For 12 films that contain sulfur, the aim was to find one with an ionisation energy of 5.933 eV, within 0.080 eV. The ionisation energy was obtained one candidate at a time, with PBE in Quantum ESPRESSO 7.5. Listed below is the mean nearest-neighbour distance of each candidate, taken from earlier calculations.

| candidate | crystal structure | film | mean nearest-neighbour distance (Å) |
|---|---|---|---|
| MgZn4Se4S(11-20) | R3m | 4.0 Å | 2.38 |
| ZnCd2Se2S(010) | Cm | 6.3 Å | 2.44 |
| Pb6SeS5(10-10) | P-3m1 | 7.4 Å | 2.75 |
| PbSO3(010) | P2_1/m | 10.8 Å | 1.74 |
| Zr3S2O4(100) | – | 7 Å, S at the surface | 2.14 |
| PbS(001) | rock salt | 6.0 Å | 2.70 |
| ZnS(11-20) | wurtzite | 3.8 Å | 2.27 |
| MgZn4S5(11-20) | R3m | 7.8 Å | 2.31 |
| Zn5TeSe2S2(11-20) | R3m | 4.0 Å | 2.34 |
| KScTeS(11-20) | R3m | 6.1 Å | 2.73 |
| CaSO4(110) | F-43m | 6.0 Å | 1.61 |
| Pb5SeS4(11-20) | R-3m | 8.6 Å | 2.77 |

For films that contain sulfur, a larger mean nearest-neighbour distance has been found in earlier results to go mostly with a lower ionisation energy. The choice was guided by this.

A value of 4.276 eV was obtained for KScTeS(11-20), the first candidate.

To bring the result up, Zr3S2O4(100) was taken next, as its mean nearest-neighbour distance of 2.14 Å is smaller. It gave 6.617 eV.

A linear estimate from the last two results places the target at a mean nearest-neighbour distance of about 2.31 Å. The nearest remaining candidate is MgZn4S5(11-20), at 2.31 Å, which gave 6.215 eV.

By a linear estimate through the last two results, the target lies at a mean nearest-neighbour distance of about 2.43 Å. Among the remaining candidates, ZnCd2Se2S(010) is closest, at 2.44 Å, and gave 5.751 eV.

A straight line through the last two results puts the target at a mean nearest-neighbour distance of about 2.39 Å. Of the candidates left, MgZn4Se4S(11-20) comes nearest (2.38 Å), and it gave 5.880 eV.

With this value the target of 5.933 eV is reached within the tolerance, and this crystal was taken as the answer after five runs.